At what strain along [010] under uniaxial stress does BaSb2 (P2_1/m) reach a uniaxial stress of -1.240 GPa, to within 0.100 GPa? I run PET-MAD-S 1.6 calculations in UPET to answer that. The available runs cover -3, -1.5, +1.5 and +3 %, with nothing in between.

I start at +3 % and get 1.222 GPa.
So far the value comes out too high. I choose -1.5 % next because more stretching needs more tensile stress, and it gives -0.628 GPa.
Going by a straight line through the last two points, the target lies at about -3.0 %. So I take -3 %, the nearest setting, which gives -1.304 GPa.
At -3 % I get -1.304 GPa, which is within range of -1.240 GPa. That takes three runs.

Here are all of those runs in one table, in the order I made them.

<table>
<tr><th>strain (%)</th><th>uniaxial stress (GPa)</th></tr>
<tr><td>3</td><td>1.222</td></tr>
<tr><td>-1.5</td><td>-0.628</td></tr>
<tr><td>-3</td><td>-1.304</td></tr>
</table>